The goal here is to find, among 15 crystals of space group Pm, a crystal with an effective electron mass of 0.14 mₑ, within 0.03 mₑ. Each candidate is calculated separately with GLLB-SC in GPAW. The crystal structures were relaxed beforehand with PBE, a different method from the one used for these calculations. The table below collects the band gap of the candidates, taken from earlier calculations.

```
candidate    band gap (eV)
Si5GeN8               6.08
ScGa2BAs4             0.55
Cd3HgSe2S2            0.97
Cd4Te2SeS             0.94
Al3InN4               3.46
MgSnPb4Se5S           0.60
Mg4Te2SeS             3.43
YGaH2O4               5.82
HfSi5N8               4.97
GeSn5N8               1.19
Hf2GeSn3N8            1.97
Si3Ge3N8              4.92
Pb2TeS                1.16
Ge2TeS                0.65
Al2GaInN4             2.83
```

For crystals of space group Pm, a larger band gap has mostly gone together with a larger effective electron mass in earlier results, and this helps us decide which candidate to try.

The search starts with Cd3HgSe2S2, which gives 0.09 mₑ.

Too low. The next choice is GeSn5N8, with a larger band gap of 1.19 eV, and it yields 0.14 mₑ.

This crystal is the one we were looking for, so the search ends after two runs.